Question: which of 9 crystals that contain copper has a density of 5.8 g/cm³, within 0.3 g/cm³? The density is calculated one candidate at a time with PBEsol in VASP. The table lists the mean atomic mass, known beforehand, for each candidate.

```
candidate,structure,mean atomic mass (u)
AlCu6Sn,Pmm2,66
InCuPd2,P4/mmm,98
CuAgPt,P3m1,122
AlCu2Rh,P4/mmm,64
AlGa2Cu3O6,C2/m,38
Sc2CuSiN4,P-6m2,30
Al2Cu3RhO6,C2/m,37
CuAgPt2,P4/mmm,140
CuAgS,Cmcm,68
```

Earlier results for crystals that contain copper show that those with a higher mean atomic mass mostly have a higher density. This guides the choice of the next candidate.

The search starts at AlCu6Sn, which gives a density of 8.5 g/cm³.

Too high, so a crystal with a lower mean atomic mass is next: AlGa2Cu3O6 (mean atomic mass 38 u). It gives 5.9 g/cm³.

This crystal meets the target within the tolerance. The search stops here.